Search among crystals of three elements for a chosen density

The aim is to find, among 9 crystals of three elements, a crystal whose density is 4.841 g/cm³ to within 0.200 g/cm³. The density was computed with PBE in SIESTA 5.4.2, one candidate at a time. We list below the mean atomic mass of all candidates, which is known beforehand.

| candidate | mean atomic mass (u) |
|---|---|
| NbAlCo2 (P4/mmm) | 59.4 |
| Hg4Te3S (Pmm2) | 152.2 |
| Mg2SiO4 (I4/mmm) | 20.1 |
| Tl2SiF6 (Fm-3m) | 61.2 |
| AlCuO2 (P3m1) | 30.6 |
| Na3LiF4 (Pm-3m) | 19.0 |
| LuAlAu (half-Heusler) | 133.0 |
| SrTiO3 (P4/mbm) | 36.7 |
| GaInSe3 (C2/m) | 84.3 |

The choice is guided by earlier results for crystals of three elements: those with a higher mean atomic mass mostly also have a higher density.

A first calculation for AlCuO2 gives 4.427 g/cm³.

The result falls short of the target, which points to a crystal with a higher mean atomic mass. For SrTiO3, with 36.7 u, the value is 4.980 g/cm³.

The search is complete: this is the crystal being looked for.